Choosing the biaxial strain in the (11-20) plane for a target volume per atom in AlGa2P3 (P3m1)

The task is to find the biaxial strain in the (11-20) plane at which the volume per atom of AlGa2P3 (P3m1) reaches 22.255 Å³, within 0.030 Å³. We answer this with GFN1-xTB calculations in tblite. The available settings are -1, -0.5, 0, +0.5 and +1 %. Nothing in between can be computed.

We start at −0.5 % and get 21.965 Å³. It helps to remember that stretching a crystal usually gives it more volume. Our value is too low, so +0.5 % is the next setting on the right side, and it gives 22.266 Å³. That falls within the tolerance, so the search is finished. Between the runs, an interpolation puts exactly 22.255 Å³ at roughly +0.463 %.